Which of 13 crystals that contain gallium has a band gap of 4.770 eV, within 0.100 eV? We calculated the band gap one candidate at a time with PBE0@PBE in GPAW 26.7.0. The geometries used here come from earlier relaxations with PBE.

We already had the mean atomic mass of each candidate, listed here.

```
candidate          mean atomic mass (u)
AlGa2SbAs2 (Imm2)                  73.0
Al3GaO6 (R3)                       24.7
Al3Ga2BN6 (P3m1)                   26.3
AlGa4P5 (Imm2)                     46.1
AlGa2InAs4 (Cm)                    72.6
Al3Ga2SbP4 (Cm)                    46.6
Ga2Cd3GeO8 (Cm)                    48.4
GaInP2 (P-4m2)                     61.6
AlGaAg2Te4 (I-4)                  102.9
AlGa3P4 (P-43m)                    45.0
GaAlP2 (R3m)                       39.7
AlGa2As3 (C222)                    65.2
YGaIn2N4 (Cm)                      55.5
```

In earlier results for crystals that contain gallium, the band gap was mostly smaller where the mean atomic mass was higher. The search uses this as a guide.

The search began with GaInP2, with a result of 2.113 eV. The result is under the target, so the next choice was Al3Ga2BN6, with its lower mean atomic mass of 26.3 u. It gives 4.806 eV. This lies within the tolerance around the target of 4.770 eV, so this crystal is the one sought, found after two runs.